Which of 11 films that contain nitrogen has an ionisation energy of 3.4 eV, within 0.1 eV? To answer this, LAK calculations are run in VASP 6.6.1 on one candidate after another. The geometries were taken from an earlier relaxation with r2SCAN.

Earlier calculations give the band gap for each candidate, as shown in the following table.

| candidate | crystal structure | film | band gap (eV) |
|---|---|---|---|
| B4PN3(010) | Cm | 6.8 Å | 1.84 |
| NbN(110) | I4_1md | 5.1 Å | 0.29 |
| NaNO2(010) | Imm2 | 8.1 Å | 2.23 |
| B3P2N(100) | Imm2 | 9.0 Å | 1.59 |
| MgSiN2(010) | Pna2_1 | 16.2 Å | 3.60 |
| BaCSNCl(010) | P2_1/m | 7.0 Å | 4.42 |
| Al3AsPN(11-20) | P3m1 | 7.3 Å | 1.91 |
| YN(001) | rock salt | 14.6 Å | 0.76 |
| ScGaN2(11-20) | P3m1 | 5.0 Å | 1.81 |
| AlN(110) | rock salt | 21.5 Å | 1.75 |
| Li2CN2(100) | I4/mmm | 5.5 Å | 3.58 |

The choice was guided by a trend seen in earlier results for films that contain nitrogen, namely that a larger band gap mostly comes with a higher ionisation energy.

Starting with BaCSNCl(010), the calculated ionisation energy is 5.7 eV.

With the result too high, ScGaN2(11-20) is chosen next for its smaller band gap of 1.81 eV. It gives 4.6 eV.

This is too high, so a crystal with a smaller band gap is tried next: NbN(110), whose band gap is 0.29 eV. It gives 3.0 eV.

By a linear estimate from the last two runs, the target lies at a band gap of about 0.67 eV. The calculation for the nearest remaining candidate, YN(001) with 0.76 eV, gives 3.5 eV.

This crystal therefore meets the target of 3.4 eV, and no further candidates need to be examined.